At which biaxial strain in the (001) plane does the band gap of Mg2SiO4 (spinel) come to 7.153 eV, within 0.020 eV? The question is addressed by calculations with mBJ, carried out in VASP. For the relaxation of the structures, which was done first, PBEsol was used. Runs can be carried out at -3, -2, -1 and 0 %, and at no other settings.

The search begins at 0 %, where the result is 6.920 eV.

Because the opening run at the extreme end of the range already produced a value below the target, the search could move in one direction only. At -1 % the result was 7.038 eV.

According to a linear estimate from the last two runs, the target lies at about -2.0 %. A run at the nearest available setting, -2 %, gives 7.146 eV.

At -2 %, the result of 7.146 eV lies within the tolerance, so the search is complete after three runs.